Which of these 15 crystals of space group P-4m2 has a minimum direct gap of 1.776 eV, within 0.100 eV? The minimum direct gap is calculated with PBEsol in GPAW, one candidate at a time. All geometries were relaxed with PBE first, and the values here were calculated on those.

The table below gives the known mean atomic mass of each candidate.

```json
[
  {"candidate": "YNbO4", "mean atomic mass (u)": 41.0},
  {"candidate": "Si3Ge4Sn", "mean atomic mass (u)": 61.7},
  {"candidate": "LaNbO4", "mean atomic mass (u)": 49.3},
  {"candidate": "ZnCdTe2", "mean atomic mass (u)": 108.2},
  {"candidate": "LuTaO4", "mean atomic mass (u)": 70.0},
  {"candidate": "ScNbO4", "mean atomic mass (u)": 33.6},
  {"candidate": "ZrSn3O8", "mean atomic mass (u)": 47.9},
  {"candidate": "YTaN2F2", "mean atomic mass (u)": 56.0},
  {"candidate": "TaAlO4", "mean atomic mass (u)": 45.3},
  {"candidate": "HfSnO4", "mean atomic mass (u)": 60.2},
  {"candidate": "Mg2SeS", "mean atomic mass (u)": 39.9},
  {"candidate": "AlBN2", "mean atomic mass (u)": 16.5},
  {"candidate": "TaInN2F2", "mean atomic mass (u)": 60.3},
  {"candidate": "GaInAsP", "mean atomic mass (u)": 72.6},
  {"candidate": "MgZnO2", "mean atomic mass (u)": 30.4}
]
```

For crystals of space group P-4m2, earlier results point to a rule: a higher mean atomic mass usually means a smaller minimum direct gap. That guides the choice of candidates.

A first calculation for ZrSn3O8 gives a minimum direct gap of 1.934 eV. Too high. We move to a higher mean atomic mass and try LaNbO4 (49.3 u), which gives 2.061 eV. With LaNbO4, the result moved away from the target instead of toward it. The mean atomic mass isn't all that counts, so we go on with the search. Since that is too high, we pick YTaN2F2, whose mean atomic mass is higher at 56.0 u. Its result is 2.047 eV. Since that is too high, we pick TaInN2F2, whose mean atomic mass is higher at 60.3 u. Its result is 1.217 eV. That is too low, so next comes a crystal with a lower mean atomic mass: HfSnO4, at 60.2 u. It gives 1.827 eV. So this is the crystal we were looking for.